At which share of Si replaced by Sn does the lattice parameter b of Si2GeN4 (P2_1/m) reach 2.975 Å, within 0.020 Å? This is answered by calculations with PBEsol in VASP 6.6.1. Calculations are available only at the following settings: 0, 25, 50, 75 and 100 %.

The search starts at 50 %. The result there is 3.122 Å. With the value above the target and no trend yet known, the next run is at 25 %. It yields 3.044 Å.

A straight line through the last two runs reaches the target at about 3 %. The nearest available setting is 0 %, which gives 2.965 Å. This meets the target of 2.975 Å within the tolerance. The search is complete.